In this part we want to find which of 10 crystals of space group C2/m that contain oxygen has a shear modulus of 33.3 GPa, within 2.0 GPa. The shear modulus is calculated for one candidate at a time with SevenNet-0 in SevenNet. The table below lists the formation energy of each candidate, taken from earlier calculations.

```
candidate   formation energy (eV/atom)
Sr2ZrNbO6                        -3.00
AlGa2Cu3O6                       -1.61
Mg5Cd2O7                         -2.18
LaScCu2O4                        -2.33
HfRuSn2O6                        -1.73
Li4HgGeO4                        -1.36
Cs2CuAuO2                        -0.94
Rb2CuAuO2                        -0.93
LiInO                            -1.13
HfRuPb2O6                        -1.77
```

Among crystals of space group C2/m that contain oxygen, earlier results show that a lower shear modulus is mostly found where the formation energy is higher. This guided our choice.

First we calculated Li4HgGeO4: 37.5 GPa. The value is above the target, so we picked Cs2CuAuO2, which has a higher formation energy (-0.94 eV/atom). Its result is 6.8 GPa. A straight line through the last two results puts the target at a formation energy of about -1.30 eV/atom. Of the candidates left, LiInO comes nearest (-1.13 eV/atom), and it gives 14.0 GPa. That is where we had to stop. Our results and the search rule point to a formation energy somewhere between -1.36 eV/atom and -1.13 eV/atom, and none of the candidates left on the list sits in that range. Li4HgGeO4 came closest, with 37.5 GPa.